The aim here is to find the biaxial strain in the (001) plane at which PtSnS4 (P2/m) has a minimum direct gap of 1.119 eV, give or take 0.010 eV, using calculations with PBE+D3(BJ) in VASP. The choice is limited, as the calculations can be carried out only at -2, -1, 0, +1 and +2 %.

The opening run is made at -1 % and returns 1.054 eV.

The result lies below the target. To learn which way to move, we need a second point, so the next run is at -2 %. It comes out at 0.981 eV.

On a straight line through the last two points, the target falls at about -0.1 %. The closest setting we can use is 0 %, and it yields 1.114 eV.

Close enough to the target of 1.119 eV, that result ends the search.

The table below lists every calculation described above, in the order in which it was carried out.

```
strain (%)  minimum direct gap (eV)
-1                            1.054
-2                            0.981
0                             1.114
```